To find a crystal with a net spin moment per atom of 0.74 μB (within 0.01 μB) among 8 films with (10-10) faces, I ran HSE06 calculations in the unnamed plane-wave code, one candidate after another. I should mention that the crystal structures were relaxed beforehand with PBEsol, not with the method used here. Earlier calculations already give us the density of states near the Fermi level for every candidate, listed here:

```
candidate          crystal structure                     film  DOS within 0.2 eV of the Fermi level (states/eV per atom)
Ba2TiMnSe6(10-10)              P-3m1                   18.0 Å                                                       0.11
MnInCu4(10-10)                P6_3mc                   12.7 Å                                                       0.28
InNi3(10-10)                P6_3/mmc                    9.1 Å                                                       0.27
NaCr2Ag3O4(10-10)                  –  10 Å, Na at the surface                                                       0.12
CrAg2O2(10-10)                     –  10 Å, Ag at the surface                                                       0.12
Cr2Ag3AuO4(10-10)                  –  10 Å, Au at the surface                                                       0.13
Cr2CuAg3O4(10-10)                  –  10 Å, Cu at the surface                                                       0.13
Mn2ZnO6(10-10)                 P-31m                   12.4 Å                                                       0.11
```

Among films with (10-10) faces, a higher density of states near the Fermi level usually goes with a larger net spin moment per atom, at least in earlier results. That steered which candidates I picked.

First up was Cr2Ag3AuO4(10-10), at 0.54 μB. Too low, so I moved to a crystal with a higher density of states near the Fermi level, namely InNi3(10-10) (0.27 states/eV per atom), which gave 0.47 μB. So InNi3(10-10) broke the rule of thumb by moving away from the target, and the density of states near the Fermi level isn't all that matters. The search carries on from here. Being below the target, this pointed towards a higher density of states near the Fermi level, so I took MnInCu4(10-10) next, with a density of states near the Fermi level of 0.28 states/eV per atom, and got 0.73 μB. This crystal fits the target, so no further candidates needed checking.